At what biaxial strain in the (0001) plane does the volume per atom of GaIn2As3 (P3m1) come to 27.522 Å³, within a tolerance of 0.090 Å³? Calculations with PBEsol in the unnamed plane-wave code are used to find out. Calculations for this entry are available only at 0, +1.5, +3 and +4.5 %.

The opening run is made at +4.5 % and comes out at 28.073 Å³. The value so far is too high, and since stretching a crystal usually gives it more volume, the next setting to try is +3 %, which gives 27.482 Å³. This meets the target of 27.522 Å³ within the tolerance, and the search is complete.